We look among 11 crystals that contain gallium for one whose formation energy equals -0.188 eV/atom to within 0.030 eV/atom. Each candidate in turn receives a PBE calculation in VASP. Before any calculation, we have the mean atomic mass of every candidate, as follows.

\begin{tabular}{lrr}
\hline
candidate & structure & mean atomic mass (u) \\
\hline
ScAl4GaIn2N8 & Cm & 35.3 \\
SrZrGaSb & Amm2 & 92.6 \\
Li2AlGaGe2 & F-43m & 42.6 \\
ScAlGa4N6 & Cm & 36.2 \\
Al2GaNi2Pt & Cmmm & 72.7 \\
AgGaS2 & R3m & 60.4 \\
GaSb2AsP2 & P3m1 & 75.0 \\
GaAl3N4 & P-43m & 25.8 \\
GaIn3Sb2As2 & P-4m2 & 100.9 \\
GaGeBiS4 & I-4m2 & 68.5 \\
LaScCrGa6 & F-43m & 72.7 \\
\hline
\end{tabular}

Earlier calculations on crystals that contain gallium reveal a trend: the crystals with a higher mean atomic mass mostly show a higher formation energy as well. The search follows this trend.

We take ScAl4GaIn2N8 first and obtain a formation energy of -0.849 eV/atom. Too low a value calls for a higher mean atomic mass. With 72.7 u, Al2GaNi2Pt fits, and its calculation yields -0.611 eV/atom. The value lies below the target. We therefore choose GaIn3Sb2As2, with a higher mean atomic mass of 100.9 u, and obtain -0.176 eV/atom. With this crystal the search reaches its goal. It takes three runs in all.